Goal: a band gap of 1.53 eV for AlGaIn2P4 (Cm), within 0.01 eV, set by biaxial strain in the (001) plane. All runs are r2SCAN calculations in the unnamed code. Permitted settings for the runs are -3, -2, -1 and 0 %. Intermediate values are not available.

The first run, at -2 %, gives 1.62 eV. Above target, direction unknown. Next run at -3 %: 1.53 eV. This is close enough to 1.53 eV. The search is complete.